### Selecting from crystals that contain phosphorus by minimum direct gap

The task is to find a crystal with a minimum direct gap of 2.2 eV, within 0.1 eV, among 10 crystals that contain phosphorus. The minimum direct gap of each candidate is computed separately with PBEsol in GPAW 26.7.0. The geometries used here come from an earlier relaxation with LDA. Each candidate's mean atomic mass, known in advance, is given below.

```
candidate,structure,mean atomic mass (u)
NaGe3P3,Pmc2_1,47.69
Al3In3As5P,P3m1,69.25
Al2AsP,P3m1,39.96
KGe3P3,Pmc2_1,49.99
Al3Ga3As5P,P3m1,57.97
GaPO4,P3_121,27.45
AlIn2As2P,Cm,72.91
Al2GaP3,P3m1,36.10
InCuPI,R3m,84.06
Ga2InP3,Imm2,57.86
```

In earlier results for crystals that contain phosphorus, crystals with a higher mean atomic mass mostly have a smaller minimum direct gap. This rule, which applies to crystals that contain phosphorus, directs the search. A first calculation, for Al2AsP, yields a minimum direct gap of 1.9 eV. The result is below target, so a lower mean atomic mass is called for. Al2GaP3 has 36.10 u and comes out at 2.2 eV. The result meets the target of 2.2 eV, so this is the crystal that was looked for.